We look for the biaxial strain in the (110) plane at which Zn2SeS (P-4m2) has a mean nearest-neighbour distance of 2.405 Å. A deviation of up to 0.001 Å is accepted. Each run is a PBE calculation with VASP 6.6.1. Runs can be done at 0, +0.8, +1.6 and +2.4 % and nowhere else. Any answer has to come from one of these settings.

Run 1 is at 0 % and gives 2.400 Å. So far the result is too low. From physics, stretching a crystal usually moves its atoms apart. The next setting is chosen on the side this points to. +1.6 % gives 2.412 Å. A straight line through the last two runs reaches the target at about +0.67 %. The nearest available setting is +0.8 %, which gives 2.406 Å. That is close enough to 2.405 Å. We stop after three runs.